# Matching a target band gap within crystals that contain aluminium

Our aim is a crystal with a band gap of 1.60 eV, within 0.20 eV, among 16 crystals that contain aluminium. We calculate candidates one after the other with HSE06@PBE in GPAW 26.7.0. We relax the crystal structures with PBEsol before these calculations. The table below lists the mean atomic mass of each candidate, which is already known.

| candidate | structure | mean atomic mass (u) |
|---|---|---|
| Al3InAs3N | Cm | 54 |
| Al3Ga3AsP5 | P3m1 | 43 |
| AlB2N3 | I-4m2 | 15 |
| Al4CO4 | Cmc2_1 | 20 |
| Al2InAs3 | C222 | 66 |
| AlIn2F9 | P-3m1 | 36 |
| Al2InAsP2 | I-4m2 | 51 |
| AlInAsP | Pm | 62 |
| Ta3Al3N8 | Pm | 53 |
| Al2GaIn2Sb5 | Imm2 | 96 |
| MgAlGa3CdO8 | R3m | 36 |
| Al3Ga2As3P2 | Cm | 51 |
| KAlSiO4 | P31c | 23 |
| AlGa4As2P3 | Cm | 55 |
| Al3SbAsP | Imm2 | 51 |
| Al2Ga9InN12 | P31m | 40 |

The choice follows a trend from earlier results for crystals that contain aluminium: where the mean atomic mass is higher, the band gap is mostly smaller.

Our first calculation, for MgAlGa3CdO8, yields a band gap of 4.15 eV. We are above the target and move to a higher mean atomic mass: AlInAsP, at 62 u, yields 1.79 eV. The result identifies this crystal as the one sought, which completes the search.